There are 13 silicon-doped crystals to choose from. The aim is a substitution energy of 4.35 eV, within 0.40 eV. Candidates are calculated one after the other with HSE06 in the unnamed plane-wave code. Earlier calculations give the change in volume per atom for every candidate. The following table lists them.

<table>
<tr><th>candidate</th><th>crystal structure</th><th>defect</th><th>change in volume (%)</th></tr>
<tr><td>AlNi</td><td>CsCl type</td><td>Si-doped, cell of 32 atoms</td><td>1.2</td></tr>
<tr><td>Ca2SnO4</td><td>Pbam</td><td>Si-doped, cell of 28 atoms</td><td>−3.9</td></tr>
<tr><td>BaTiO3</td><td>R3m</td><td>Si-doped, cell of 35 atoms</td><td>6.7</td></tr>
<tr><td>InP</td><td>rock salt</td><td>Si-doped, cell of 32 atoms</td><td>−1.6</td></tr>
<tr><td>Ti2Al2Cu2PtIr</td><td>P-4m2</td><td>Si-doped, cell of 32 atoms</td><td>−0.5</td></tr>
<tr><td>TiN</td><td>rock salt</td><td>Si-doped, cell of 54 atoms</td><td>−0.6</td></tr>
<tr><td>Ta2GaC</td><td>P6_3/mmc</td><td>Si-doped, cell of 32 atoms</td><td>3.1</td></tr>
<tr><td>SrTiO3</td><td>I4/mcm</td><td>Si-doped, cell of 40 atoms</td><td>6.2</td></tr>
<tr><td>Al6C3N2</td><td>R-3m</td><td>Si-doped, cell of 44 atoms</td><td>3.4</td></tr>
<tr><td>Mo2C</td><td>P-31m</td><td>Si-doped, cell of 27 atoms</td><td>3.4</td></tr>
<tr><td>AlCo</td><td>CsCl type</td><td>Si-doped, cell of 32 atoms</td><td>−0.7</td></tr>
<tr><td>BaCu4As2</td><td>R-3m</td><td>Si-doped, cell of 28 atoms</td><td>−0.2</td></tr>
<tr><td>ZnAg2GeTe4</td><td>I-4</td><td>Si-doped, cell of 32 atoms</td><td>−0.5</td></tr>
</table>

Earlier results suggest a rule that holds for silicon-doped crystals. Where the change in volume per atom is larger, the substitution energy is mostly higher as well. We follow this rule in choosing candidates. The search starts with Si-doped Al6C3N2, which gives 5.10 eV. The value is too high. A smaller change in volume per atom is called for, so Si-doped Ta2GaC comes next (3.1 %). The result is 4.16 eV. The search is complete after two runs. This is the crystal sought.